## Ge4TeSeS2 (Pm): solving for the biaxial strain in the (001) plane that yields a given volume per atom

At what biaxial strain in the (001) plane does Ge4TeSeS2 (Pm) reach a volume per atom of 23.849 Å³, to within 0.070 Å³? To find out, we run rev-vdW-DF2 calculations in VASP at several settings. Only the following settings are available for runs: -2, -1, 0, +1 and +2 %.

Our first setting is 0 %, which gives 23.511 Å³. So far the value is too low, and stretching a crystal usually gives it more volume. That points to +2 % as the next setting, and it gives 24.221 Å³. The last two results, joined by a straight line, point to about +1.0 %. Running at the nearest available setting, +1 %, gives 23.855 Å³. Since the value is within the tolerance, the workflow stops at this point.

Here is the full list of runs described above, from first to last.

\begin{tabular}{lr}
\hline
strain (\%) & volume per atom (Å³) \\
\hline
0 & 23.511 \\
2 & 24.221 \\
1 & 23.855 \\
\hline
\end{tabular}